Which biaxial strain in the (001) plane gives GeSnO4 (Pnc2) a minimum direct gap of 1.08 eV, within 0.05 eV? This is determined with PBEsol in VASP. The settings open to calculation are -3, -1.5, 0, +1.5 and +3 %, and no others.

Starting at 0 % gives 1.38 eV.

This is too high, and one run does not show which way to go. A second run at +3 % gives 0.74 eV.

A straight line through the last two runs reaches the target at about +1.4 %. The nearest available setting, +1.5 %, gives 1.08 eV.

This is within the tolerance. The search is complete after three runs.

All runs described above are listed below in the order in which they were made.

```
strain (%)  minimum direct gap (eV)
0                              1.38
3                              0.74
1.5                            1.08
```